The aim of this search is to find the pressure at which the effective electron mass of GaB3P2N2 (Pmm2) reaches 0.48 mₑ, within 0.01 mₑ. Each run is an optB86b-vdW calculation in VASP. The crystal structures used here were relaxed beforehand with rVV10. Only the settings 0, 2, 4 and 8 GPa can be computed.

Starting at 8 GPa, the calculation returns 0.42 mₑ.

With the first run at the edge of the available settings already too low, the search can only continue in one direction. It proceeds to 2 GPa, where the result is 0.48 mₑ. The search is complete after two runs, because this value is within the tolerance.